This search targets a volume per atom of 27.735 Å³ (within 0.020 Å³) for SiGeSn2 (Pmm2), varying the biaxial strain in the (001) plane. All runs use r2SCAN+D3(BJ) in VASP. Runs can be performed at -0.5, 0, +0.5 and +1 %, but not at any intermediate setting.

The first calculation, at 0 %, yields 27.584 Å³. The result so far is too low. Since stretching a crystal usually gives it more volume, we move to +1 %, which gives 27.904 Å³. Drawing a straight line through the latest two points puts the target near +0.47 %. At +0.5 %, the closest setting, the result is 27.745 Å³. This is within the tolerance, so the search ends here after three runs.